The aim is to find, among 12 crystals that contain mercury, one with a mean nearest-neighbour distance of 3.2048 Å to within 0.0200 Å. Each candidate is calculated in turn with PET-OMat-S in UPET.

The known mean atomic mass of all candidates is listed in the following table.

| candidate | structure | mean atomic mass (u) |
|---|---|---|
| Hg6TeSe3S2 | P2 | 136.01 |
| Zr3Ag3Hg2 | Pmm2 | 124.81 |
| Mg2Hg2SeS3 | P3m1 | 78.12 |
| Zn2HgS3 | P1 | 71.25 |
| MgHgPBr | R3m | 83.94 |
| Na2HgO2 | I4/mmm | 55.71 |
| ZnHgPbTe3 | Imm2 | 142.66 |
| MgHg3 | Cu3Au type | 156.52 |
| Ca2Hg2SbAs | P4mm | 113.00 |
| HgSe | wurtzite | 139.78 |
| CdHg5S6 | C2 | 108.98 |
| HgCdSe2 | P3m1 | 117.74 |

Among crystals that contain mercury, a higher mean atomic mass has mostly gone with a larger mean nearest-neighbour distance in earlier results, and the search uses this as a guide.

The first candidate is Ca2Hg2SbAs, and its mean nearest-neighbour distance comes out as 2.8540 Å. To raise the value, the next candidate has a higher mean atomic mass. This is ZnHgPbTe3 at 142.66 u, giving 2.8454 Å. Against the rule of thumb, ZnHgPbTe3 took the value further from the target. The mean atomic mass alone does not decide the outcome, and we go on. Since the value is below the target, we turn to MgHg3, with a higher mean atomic mass of 156.52 u. It returns 3.2142 Å. This is within the tolerance, so this crystal is the one sought.